The goal is to find, among 12 crystals that contain bismuth, one with a volume per atom of 18.206 Å³ ± 0.900 Å³. Each candidate is calculated with PBEsol in GPAW.

For all candidates, the mean atomic mass is known in advance:

| candidate | structure | mean atomic mass (u) |
|---|---|---|
| LiBi2 | Cmcm | 141.6 |
| PtBi | NiAs type | 202.0 |
| NbVBi2O8 | I-4m2 | 57.5 |
| InNiBi | half-Heusler | 127.5 |
| V6Bi3Sb | R3m | 105.4 |
| HgGeBi2 | P3m1 | 172.8 |
| MnFe2BiO6 | R3 | 47.2 |
| HgPbBi2 | P4/mmm | 206.4 |
| Li3Bi | Fm-3m | 57.4 |
| VFeBi | half-Heusler | 105.3 |
| LiBiTe2 | R3m | 117.8 |
| YV2BiO8 | I-4 | 44.0 |

For crystals that contain bismuth, earlier results link a higher mean atomic mass to a larger volume per atom in most cases. This trend guides which candidate is tried next.

1. For NbVBi2O8, the first candidate, the calculated volume per atom is 14.845 Å³.
2. Below the target, so the search turns to a higher mean atomic mass. VFeBi, at 105.3 u, yields 16.813 Å³.
3. A linear estimate from the last two results points to a mean atomic mass near 139.1 u. The closest remaining candidate is LiBi2, at 141.6 u, with a result of 26.768 Å³.
4. The last two results, on a straight line, reach the target at a mean atomic mass of about 110.4 u. We take V6Bi3Sb (105.4 u), the nearest remaining, and get 18.124 Å³.

This crystal meets the target of 18.206 Å³ within tolerance, so the search stops.